**Density among crystals that contain copper**

Which of 9 crystals that contain copper has a density of 11.0 g/cm³, within a tolerance of 0.3 g/cm³? To answer this, the density is computed for each candidate in turn with PBE in VASP 6.6.1. For all candidates, the mean atomic mass is available beforehand and appears in the table that follows.

```
candidate             mean atomic mass (u)
RbCu (rock salt)                        75
Cd2CuB2 (P6/mmm)                        62
Cd3CuO (P1)                             83
CaCu4Bi (F-43m)                         84
Cu2Rh (I4/mmm)                          77
SrCu2As2 (I4/mmm)                       73
Cu2Os (antifluorite)                   106
Mn3Cu (Cu3Au type)                      57
Zn3CuS4 (F-43m)                         48
```

The choice of candidates rests on earlier findings for crystals that contain copper, according to which their mean atomic masses and densities mostly increase together. For Zn3CuS4, the first candidate, the density is found to be 2.5 g/cm³. Because this value is below the target, the next calculation concerns Cu2Os, whose mean atomic mass is higher, at 106 u. It returns 11.1 g/cm³. This crystal thus satisfies the condition of the search, which ends here.